Finding the biaxial strain in the (001) plane at which Ga3Sb2As (I-4m2) reaches a target density

The question: at which biaxial strain in the (001) plane does the density of Ga3Sb2As (I-4m2) reach 5.53 g/cm³, within 0.01 g/cm³? We answer it with LDA calculations in VASP. The setting is limited to a fixed set. It can take 0, +1.5, +3 and +4.5 %, and nothing in between.

First run: 0 %. Result: 5.65 g/cm³. The value so far is too high. Since stretching a crystal usually lowers its density, the next setting is +1.5 %. It gives 5.56 g/cm³. The direction is right, so we keep going. At +3 %, the result is 5.49 g/cm³. No setting meets the target. +1.5 % and +3 % are neighbours, and 5.53 g/cm³ lies between their results. Neither result is within the tolerance. The closest is +1.5 %, with 5.56 g/cm³. A straight line between the two results reaches 5.53 g/cm³ at about +2.1 %.